For AlBPN (P3m1), we search for the biaxial strain in the (0001) plane that gives a band gap of 0.90 eV within 0.04 eV, using LDA in CP2K 2026.2. Runs exist only at the following settings: -2, -1, 0, +1 and +2 %.

The search begins at -2 %, which gives 0.81 eV. A value that is too low at the outermost setting leaves only one direction open. The search therefore tries 0 % next and obtains 1.17 eV. The target lies between the results at -2 % and 0 %, so the next run goes to -1 %, between them. It gives 1.00 eV. No setting meets the target. The results at -2 % and -1 %, two neighbouring settings, bracket 0.90 eV, but neither lies within the tolerance. The closest is -2 %, with 0.81 eV, and a straight line between the two results reaches the target at about -1.5 %.